This search looks for the biaxial strain in the (0001) plane at which the strain normal to the plane of GaInGe2Te5 (P3m1) comes to -1.2 %, within 0.2 %, using rev-vdW-DF2 in VASP. The search is limited to the settings -2, -1, +1 and +2 %.

At +2 %, the first calculation yields -2.5 %. The value so far is too low. Since a crystal that is stretched in a plane usually gets thinner across it, the search moves to +1 %, which gives -1.2 %. The result matches the target of -1.2 % within the tolerance, and the search stops after two runs.